### Ga8Te3Se3S2 (Pm): share of Ga replaced by Al required for a given lattice parameter b

The question was at which share of Ga replaced by Al the lattice parameter b of Ga8Te3Se3S2 (Pm) would be 3.8505 Å, with a tolerance of 0.0020 Å. It was answered by runs with PBE+D3(BJ) in GPAW. Calculations could be carried out only at 0, 25, 62.5, 87.5 and 100 %.

A first calculation at 100 % yielded 3.8168 Å. The value from the first run was too low, and that run had already used a setting at the limit of the range. This left settings on one side only. The run with 87.5 % gave 3.8194 Å. The result had moved toward the target without reaching it, so 25 %, further in the same direction, was tried next and gave 3.8497 Å. This was within the tolerance, and the search ended.